For ZrHfO4 (P-4m2), we need the biaxial strain in the (001) plane at which its strain normal to the plane comes to 0.6 % within 0.1 %. We find it with PBE runs in CP2K. Any run has to use one of -1.5, -0.75, +0.75 and +1.5 %.

Starting at +1.5 %, the calculation yields -0.5 %. The value so far is too low. Since a crystal that is stretched in a plane usually gets thinner across it, the next run uses +0.75 %, which gives -0.3 %. That moved toward the target without reaching it. Further on, -0.75 % gives 0.3 %. The linear estimate from the last two runs is about -1.50 %. At -1.5 %, the nearest setting available, the result is 0.7 %. Since this falls within the tolerance, no further run is needed.